## Pt6Si2Ge (P-62m): volume per atom controlled by biaxial strain in the (0001) plane

For Pt6Si2Ge (P-62m), the biaxial strain in the (0001) plane is sought at which the volume per atom equals 15.203 Å³ within 0.010 Å³. All runs use PET-OMat-S in UPET 0.3.1. The data cover the settings -2, -1, 0, +1 and +2 % and no others.

A first calculation at +2 % returns 15.367 Å³. At this point the value is too high. From physics, stretching a crystal usually gives it more volume, so 0 % comes next, with a result of 15.260 Å³. A straight line through the last two runs reaches the target at about −1.1 %. The nearest available setting is −1 %, which gives 15.197 Å³. After three runs, the setting −1 % meets the target of 15.203 Å³ with a result of 15.197 Å³.